Screening films with (110) faces by ionisation energy

Our goal is an ionisation energy of 9.4 eV, within 0.2 eV, among 16 films with (110) faces. We compute the ionisation energy of one candidate after another with PBE0@PBE in GPAW 26.7.0. The structures come from an earlier relaxation with PBE.

The table lists the band gap of every candidate, taken from earlier calculations.

| candidate | crystal structure | film | band gap (eV) |
|---|---|---|---|
| SrCO3(110) | Pnma | 8.4 Å | 5.6 |
| Zn3SO2(110) | Cmc2_1 | 10.4 Å | 3.8 |
| AlB2P3(110) | Cmc2_1 | 10.3 Å | 2.4 |
| LiSi2N3(110) | – | 9 Å, Li at the surface | 5.7 |
| Cd2As2O7(110) | C2/m | 11.1 Å | 4.3 |
| Ga5Sb3As2(110) | – | 11 Å, As at the surface | 1.5 |
| Rb2BrCl(110) | P4/mmm | 14.5 Å | 5.8 |
| NbBO4(110) | I4_1/amd | 8.9 Å | 5.4 |
| KCl(110) | – | 11 Å, K at the surface | 6.3 |
| GaN(110) | zinc blende | 9.6 Å | 3.3 |
| HfSiO4(110) | I4_1/amd | 4.7 Å | 6.5 |
| HfSnS4(110) | I4_1/a | 6.6 Å | 1.5 |
| Na2LiGaAs2(110) | Cmce | 4.6 Å | 2.1 |
| Al5Sb2As3(110) | – | 10 Å, Sb at the surface | 1.5 |
| SiC(110) | zinc blende | 4.7 Å, H-capped | 4.4 |
| InAlN2(110) | I-42d | 8.4 Å | 2.6 |

Earlier results for films with (110) faces show that those with a larger band gap mostly have a higher ionisation energy. We use this to guide the choice.

First we calculate SiC(110), which gives an ionisation energy of 6.2 eV.

We need a higher value, so we choose HfSiO4(110), with a larger band gap of 6.5 eV. Its result is 9.5 eV.

That value matches the target, 9.4 eV, and the search ends after two runs.